# Selecting one of the crystals of two elements by its basal-plane thermal expansion coefficient at 300 K

We looked for a crystal with a basal-plane thermal expansion coefficient at 300 K of 15.87 ×10⁻⁶/K, within 0.50 ×10⁻⁶/K, among 10 crystals of two elements. Each candidate was calculated in turn with PBEsol in VASP 6.6.1.

The table below lists the bulk modulus of the candidates, taken from earlier calculations.

```
candidate        bulk modulus (GPa)
Mg2Ge (P4/nmm)                 52.8
TiO (NiAs type)               250.3
AlCl3 (R-3c)                   41.8
NiCu3 (P-6m2)                 180.8
TaAu (P4/mmm)                 219.5
YAg2 (I4/mmm)                  87.9
AlCu (WC type)                121.8
NbW2 (I4/mmm)                 275.0
Al3Ni2 (P-3m1)                142.6
MgPt (WC type)                134.8
```

Among crystals of two elements, a higher bulk modulus had mostly gone with a smaller basal-plane thermal expansion coefficient at 300 K in earlier results. The choice of candidates followed this trend.

The search began with Mg2Ge, which gave 26.94 ×10⁻⁶/K. This was too high, so a crystal with a higher bulk modulus was taken next: NiCu3, whose bulk modulus was 180.8 GPa. It gave 12.52 ×10⁻⁶/K. A straight line through the last two results put the target at a bulk modulus of about 151.1 GPa. Of the candidates left, Al3Ni2 came nearest, at 142.6 GPa, and it gave 10.61 ×10⁻⁶/K. With Al3Ni2, the search moved away from the target, contrary to the rule of thumb. The bulk modulus clearly did not account for everything, and the search continued. Since the result was too low, the search moved to YAg2, a crystal with a lower bulk modulus of 87.9 GPa. Its value was 15.87 ×10⁻⁶/K. This crystal matched the target, and the search was complete after four runs.